What biaxial strain in the (010) plane gives AlGa2InO6 (Cm) a density of 5.53 g/cm³, within 0.01 g/cm³? SevenNet-l3i5 calculations in SevenNet 0.13.0 provide the answer. The choice is limited to -1.5, -0.75, 0, +0.75 and +1.5 %, since runs are possible only there.

Starting at -0.75 %, the value is 5.47 g/cm³.
The value so far is too low. Since stretching a crystal usually lowers its density, the next setting is -1.5 %, which gives 5.53 g/cm³.
This meets the target of 5.53 g/cm³ within the tolerance after two runs.